Calculations with PBE, run in VASP, are used to find the strain along [110] under uniaxial stress at which AlNi (CsCl type) has a volume per atom of 12.036 Å³ to within 0.010 Å³. No settings other than -2, -1, 0, +1 and +2 % are available for calculation.

Starting at 0 % gives 12.093 Å³. The value so far is too high. Since stretching a crystal usually gives it more volume, the next setting is -1 %, which gives 12.038 Å³. The result is close enough to the target, and no further runs are needed.